For NaLi2F3 (Immm), we searched for the pressure that brings the change in volume per atom to -4.19 %, allowing a deviation of 0.30 %, using PBEsol as implemented in VASP. Runs are available at 1.5, 3, 4.5 and 6 GPa and at no other settings.

A first run at 4.5 GPa returns -6.09 %. Since the result is too low and one run alone does not show the direction, a second run followed at 1.5 GPa. It yields -2.27 %. Following a straight line through the two most recent runs, we expect the target around 3.0 GPa. At 3 GPa, the nearest available setting, we obtain -4.28 %. With -4.28 % at 3 GPa, the target of -4.19 % is met. The search took three runs.